# Mean nearest-neighbour distance across crystals of three elements and choice of a crystal with the wanted value

Among 14 crystals of three elements, one with a mean nearest-neighbour distance of 2.459 Å to within 0.030 Å was sought. Candidates were calculated one at a time with PBE in GPAW.

For each candidate, the known mean atomic mass is given in the following table.

```
candidate,structure,mean atomic mass (u)
V2Cd2O7,C2/m,39.88
AlNi2Mo,Heusler,60.08
PdMoGe,P-62m,91.67
ScInSn2,Heusler,99.30
CoCuSe2,P3m1,70.11
Ni2TeSe,P-6m2,80.99
Hf2CN,R-3m,95.75
TiGe3O8,C2/m,32.81
AlInAs2,P-4m2,72.91
LaFe2Si2,I4/mmm,61.35
FeNiO3,R-3,32.51
LiNiP,P4/nmm,32.20
Al3BAs4,P-4m2,48.93
Zr2HfN3,P2_1/m,67.16
```

Earlier results for crystals of three elements show that those with a higher mean atomic mass mostly have a larger mean nearest-neighbour distance. This trend guided the choice of candidates.

First in line is Ni2TeSe, yielding 2.570 Å.

The value lies above the target. The search therefore moves to AlInAs2, whose mean atomic mass of 72.91 u is lower, and obtains 2.540 Å.

The linear estimate based on the last two results is a mean atomic mass of about 51.09 u. Of the candidates not yet calculated, Al3BAs4 (48.93 u) lies nearest and yields 2.367 Å.

From a straight line through the two most recent results, the target corresponds to a mean atomic mass of roughly 61.68 u. The nearest remaining candidate, LaFe2Si2 (61.35 u), gives 2.474 Å.

Because this result lies within the tolerance, this crystal is the one sought, identified after four runs.